The question was at which pressure the lattice parameter a of CdGeAsN (P3m1) comes to 3.7550 Å, within 0.0020 Å. We answered it with PBEsol calculations in SIESTA 5.4.2. Only the settings 0, 1, 2 and 3 GPa can be computed.

The starting point was 2 GPa, which gave 3.7403 Å. So far the result is too low. It is known that pressure usually shortens the lattice parameters. The search therefore moves to 0 GPa. There the value is 3.7714 Å.

The last two runs define a straight line that meets the target at roughly 1.1 GPa. The nearest setting we could use was 1 GPa, and it gave 3.7552 Å. This lies within the tolerance of the target value. No further runs are needed.